The question was which of 14 crystals that contain zinc has a density of 5.659 g/cm³, within 0.070 g/cm³. We calculated the density for one candidate at a time with PET-MAD-S 1.6 in UPET 0.3.1.

The mean atomic mass was already known for every candidate and is listed below.

<table>
<tr><th>candidate</th><th>mean atomic mass (u)</th></tr>
<tr><td>Zn3Se2S (Immm)</td><td>64</td></tr>
<tr><td>ZnCO3 (R-3c)</td><td>25</td></tr>
<tr><td>HfTaZnPt (P4mm)</td><td>155</td></tr>
<tr><td>MgZn2Te3 (Cm)</td><td>90</td></tr>
<tr><td>NaLaZn3CdP4 (Pm)</td><td>59</td></tr>
<tr><td>Zn3Cd3Te5Se (P3m1)</td><td>104</td></tr>
<tr><td>Zn3Te2Se (P3m1)</td><td>88</td></tr>
<tr><td>SrZnCuGe2 (I-4m2)</td><td>72</td></tr>
<tr><td>Zn3Cd3C2S2 (Cmm2)</td><td>62</td></tr>
<tr><td>ZnCd2HgSe4 (Pc)</td><td>101</td></tr>
<tr><td>NbZn2BAs4 (I-4)</td><td>67</td></tr>
<tr><td>Mg2ZnCdO4 (P4/mmm)</td><td>36</td></tr>
<tr><td>ZnBeS2 (R3m)</td><td>35</td></tr>
<tr><td>Zn2CdHg2S5 (Imm2)</td><td>80</td></tr>
</table>

The choice followed earlier results for crystals that contain zinc, in which a higher mean atomic mass was mostly accompanied by a higher density.

The first candidate was HfTaZnPt, and its density came out as 15.088 g/cm³. Too high. The next candidate, Mg2ZnCdO4, had a lower mean atomic mass of 36 u and came out at 5.674 g/cm³. This crystal met 5.659 g/cm³, which ended the search after two runs.